Control of density in Sn4Se3S5 (Cm) by pressure

At which pressure does the density of Sn4Se3S5 (Cm) reach 5.346 g/cm³, within 0.030 g/cm³? This is answered by calculations with PBE+D3(BJ) in the unnamed code. Runs can be carried out at 0, 1, 2 and 4 GPa, and at no other setting.

The search starts at 0 GPa. The result there is 5.067 g/cm³. The current value is too low, and pressure raises the density. Accordingly, 1 GPa is chosen next. It gives 5.231 g/cm³. A straight line through the last two points puts the target near 1.7 GPa. We run at 2 GPa, the nearest available setting, and obtain 5.361 g/cm³. The target is reached within the tolerance after three runs, and the search ends here.